Target for CdSe (wurtzite): a mean nearest-neighbour distance of 2.573 Å, within 0.002 Å. I change the thickness of a film with (10-10) faces and calculate each setting with PBEsol in VASP 6.6.1. I can only run the calculations at 3.7, 7.5, 11.2 and 14.9 Å.

The first run, at 11.2 Å, gives 2.590 Å. The value is above the target. To find out which way to move, I ran 3.7 Å, which gives 2.568 Å. Target bracketed by 3.7 Å and 11.2 Å. Next run at 7.5 Å, in between: 2.572 Å. Close enough to 2.573 Å. Search done.